Using PBEsol in SIESTA 5.4.2, we look for the share of Si replaced by C that brings the lattice parameter c of Si (C2/m) to 6.31 Å, within 0.08 Å. We restrict the search to 0, 12.5, 50, 75 and 100 %, since these are the only settings at which a run is possible.

We begin at 50 %, which gives 5.09 Å. We fall short of the target, but one point does not tell us which way to move. A second run at 0 % gives 6.35 Å. The result matches 6.31 Å within the tolerance, which ends the search. Between the runs, an interpolation places exactly 6.31 Å at about 1.6 %.